For GeSb2Te3Se (single layer), we search for the strain along the line at right angles to a shortest lattice vector under uniaxial stress that gives a band gap of 0.479 eV, with a tolerance of 0.010 eV. The calculations use PBEsol in Quantum ESPRESSO. The settings we are able to run are 0, +1.2, +2.4 and +3.6 %, and no others.

At 0 %, our first calculation gives 0.656 eV.
The first run, at the outermost setting, gave a value that is too high. With that, the search can only move in one direction. Next comes +1.2 %, with a result of 0.592 eV.
The linear estimate from the last two runs is about +3.3 %. At +3.6 %, the nearest available setting, we get 0.364 eV.
A linear estimate from the last two runs points to about +2.4 %. We take +2.4 %, the closest available setting, and get 0.483 eV.
This value is close enough to the target, and we stop after four runs.

For reference, here are all of the runs in the order they were carried out.

```
strain (%),band gap (eV)
0,0.656
1.2,0.592
3.6,0.364
2.4,0.483
```